At which biaxial strain in the plane normal to [001] does the volume per atom of MgTe (zinc blende) reach 33.26 Å³, within 0.03 Å³? Calculations with PBEsol in the unnamed plane-wave code answer this. The available settings are -0.5, 0, +2 and +2.5 %. No others can be used.

We start at 0 %. The result is 33.38 Å³.

The value so far is too high. It is known that stretching a crystal usually gives it more volume. The next run therefore used -0.5 % and gave 33.26 Å³.

This is close enough to the target of 33.26 Å³. The search stops here.